This search looks for the biaxial strain in the (0001) plane that brings the volume per atom of Al2GaInP4 (P3m1) to 21.7 Å³ within 0.1 Å³, using UPET 0.3.1 with PET-OMat-S. Calculations are possible at -1.5, 0, +1.5 and +3 %, and at no other settings.

To begin, we calculate at +3 %. The result is 23.2 Å³. Running +1.5 % next gives 22.7 Å³. This setting was chosen because the value was too high and stretching a crystal usually gives it more volume. A linear estimate from the last two runs suggests −1.5 %. The nearest setting on offer is −1.5 %, and it gives 21.7 Å³. This is within the tolerance of the target, so the search stops here.

Every run so far appears in the table below, in the order in which it was made.

```
strain (%)  volume per atom (Å³)
3                           23.2
1.5                         22.7
−1.5                        21.7
```